### Finding the share of N replaced by As that gives LaN (rock salt) a target density

The goal is a density of 6.023 g/cm³, within 0.020 g/cm³, for LaN (rock salt), and the setting we vary is the share of N replaced by As. All runs use PBE in VASP 6.6.1. Only the settings 0, 25, 50, 75 and 100 % are available for runs, so the search is limited to these.

Starting from 0 %, the result is 6.803 g/cm³. Since the extreme setting we began with gave a value that was too high, the search could only proceed in one direction. Running 25 % next gave 6.406 g/cm³. From a straight line through the previous two points, the target should lie at roughly 49 %. Running at the nearest setting, 50 %, gives 6.163 g/cm³. The linear estimate from the last two runs is about 64 %. The closest setting we can use is 75 %, which yields 6.033 g/cm³. With that, the result sits within the tolerance of the target, and the search closes after four runs.

For reference, all of these runs are collected here in the order in which they were made.

```json
[
  {"share replaced (%)": 0, "density (g/cm³)": 6.803},
  {"share replaced (%)": 25, "density (g/cm³)": 6.406},
  {"share replaced (%)": 50, "density (g/cm³)": 6.163},
  {"share replaced (%)": 75, "density (g/cm³)": 6.033}
]
```